Calculations at the PET-MAD-S 1.6 level in UPET 0.3.1 are used here to find, one by one, which of 13 crystals that contain niobium has a transverse speed of sound of 3.2 km/s, within 0.1 km/s. From earlier calculations, mean nearest-neighbour distance is already known for each candidate:

| candidate | mean nearest-neighbour distance (Å) |
|---|---|
| Hf2TaNbN4 (P3m1) | 2.21 |
| TaNbN2 (P-3m1) | 2.20 |
| TaNbMo2 (Heusler) | 2.79 |
| Ta4NbC5 (P-6m2) | 2.27 |
| TiNbMo2Si4 (Pmm2) | 2.60 |
| TaNb3As3P (P1) | 2.58 |
| TaNbN2 (P-6m2) | 2.20 |
| HfNbO4 (Pc) | 2.06 |
| NbW2Si5Ge (I4mm) | 2.62 |
| TaNb2Mo3 (P4/mmm) | 2.79 |
| TiNbN2 (C2/m) | 2.13 |
| HfNb3N4 (P-6m2) | 2.21 |
| Nb4AlSiN2 (P-6m2) | 2.34 |

For crystals that contain niobium, earlier results indicate that transverse speed of sound mostly falls where mean nearest-neighbour distance is larger. The search uses this to pick candidates. The search begins with TaNbN2 (P-3m1), which gives 4.0 km/s. Since the result is too high, TaNb3As3P is chosen next for its larger mean nearest-neighbour distance of 2.58 Å, and it gives 3.2 km/s. The search is complete after two runs, since this crystal meets the target.